The aim is to find the strain along [111] under uniaxial stress at which WO3 (ReO3 type) has a uniaxial stress of 2.4 GPa, to within 0.4 GPa. Each run uses PBE in Quantum ESPRESSO. Results can be obtained at -2.4, -1.2, +1.2 and +2.4 %, but not at intermediate settings.

The search begins at -2.4 %, which gives -4.3 GPa. The value so far is too low. Since more stretching needs more tensile stress, the next setting is -1.2 %. It gives -2.2 GPa. A straight line through the last two runs reaches the target at about +1.4 %. The nearest available setting is +1.2 %, which gives 2.3 GPa. The search ends here, after three runs. The result is within the tolerance.